**Selection of a crystal with a given density from crystals that contain molybdenum**

Among 11 crystals that contain molybdenum, a crystal with a density of 7.38 g/cm³ (tolerance 0.10 g/cm³) is sought. Candidates are calculated one after the other with PET-OMat-S+D3(BJ) using UPET. The mean atomic mass of each candidate is already known and is listed below.

```
candidate,structure,mean atomic mass (u)
NaLaMgMoO6,F-43m,37.8
Mo3TeSe4S,Cm,84.8
WMoTeS3,P3m1,83.9
W3MoSe4S4,Pmm2,91.0
Mo2SeS3,Pm,61.2
WMoSe2S2,P-6m2,83.6
W3MoSe4S4,P3m1,91.0
MoTeS,P-3m1,85.2
Mo4TeSe7,Cm,88.7
Mo2TeSeS2,P3m1,77.1
W2MoTe3Se3,Cm,120.4
```

In earlier results for crystals that contain molybdenum, the mean atomic mass and the density mostly rise together: a higher mean atomic mass is accompanied by a higher density. The choice of candidates follows this trend.

The first crystal calculated is Mo2SeS3, with a density of 5.64 g/cm³.

Since the result is too low, a higher mean atomic mass is required. The candidate W3MoSe4S4 (Pmm2) (91.0 u) gives 8.08 g/cm³.

By a straight line through the last two points, the target lies near a mean atomic mass of 82.5 u. WMoSe2S2, with 83.6 u, comes closest and gives 7.45 g/cm³.

The crystal looked for is thus identified, its result matching the target of 7.38 g/cm³.